# Finding a crystal with a chosen effective hole mass among crystals that contain aluminium

Calculations with LDA in CP2K, one candidate at a time, are used to find which of 10 crystals that contain aluminium has an effective hole mass of 0.24 mₑ, within 0.03 mₑ. For each candidate, the band gap is available from earlier calculations, as listed here.

| candidate | band gap (eV) |
|---|---|
| Al2GaIn3P6 (P3m1) | 0.75 |
| YAlBN3 (P3m1) | 1.75 |
| Al2Ga2GeSb2Te (C2) | 0.65 |
| Al6AsP5 (Cm) | 1.43 |
| Al2TeSe (P6_3mc) | 0.78 |
| Zn3Al3SbAs2Se3 (Cm) | 0.94 |
| Al3GaSb4 (P-43m) | 0.47 |
| AlGaO3 (R3c) | 3.99 |
| Al2Ga4SbAs4P (C2) | 0.62 |
| Al8As3P5 (Pm) | 1.64 |

For crystals that contain aluminium, earlier results suggest that the effective hole mass tends to be larger when the band gap is larger. We let this guide the search.

Starting with Al2Ga4SbAs4P, we find an effective hole mass of 0.13 mₑ.

The value falls short, which points to a crystal with a larger band gap. For Zn3Al3SbAs2Se3 (band gap 0.94 eV) the calculation yields 0.24 mₑ.

This is the crystal we were looking for, so the search ends after two runs.